# Searching among crystals that contain tin for a chosen density

Here, 9 crystals that contain tin are candidates for a density of 14.354 g/cm³, with a tolerance of 0.200 g/cm³. Their densities are calculated singly with SevenNet-0, run in SevenNet 0.13.0, until one fits. As a guide, the following table gives the mean atomic mass of each crystal, already known.

| candidate | structure | mean atomic mass (u) |
|---|---|---|
| Cu5AuSn2 | Amm2 | 94.02 |
| CuAgSn | I4/mmm | 96.71 |
| Ni3SnPbS2 | R-3m | 80.87 |
| Sn4TeSeS2 | Pmmm | 93.19 |
| Ge3Sn2Pb3 | Pm | 134.61 |
| MgPt4Sn | F-43m | 153.89 |
| NiAg2Sn | Heusler | 98.29 |
| CoSn2 | I4/mcm | 98.78 |
| CaSnB2O6 | R-3 | 27.64 |

Previous results for crystals that contain tin reveal that the mean atomic mass and the density tend to rise together, those with a higher mean atomic mass mostly having a higher density. This helps to narrow the search.

The search starts with CaSnB2O6, which gives 4.027 g/cm³. Since the value is too low, the next candidate should have a higher mean atomic mass. MgPt4Sn, with 153.89 u, gives 14.221 g/cm³. This crystal is therefore the one sought, and the search ends here.